### Mean nearest-neighbour distance of Ti2NiWSi4 (Pm) as a function of biaxial strain in the (001) plane

The aim here is to find the biaxial strain in the (001) plane at which Ti2NiWSi4 (Pm) has a mean nearest-neighbour distance of 2.393 Å, give or take 0.003 Å. Each run uses PBEsol in VASP 6.6.1. For this, the options are -2.4, -1.2, 0, +1.2 and +2.4 %, with nothing outside that list.

The first run, at 0 %, gives 2.377 Å. The value so far is too low. Since stretching a crystal usually moves its atoms apart, the next run uses +2.4 %, which gives 2.407 Å. By a linear estimate from the last two points, the target sits at about +1.3 %. The run at +1.2 %, the closest available, gives 2.394 Å. At +1.2 % the result is 2.394 Å, which meets the target of 2.393 Å. That took three runs.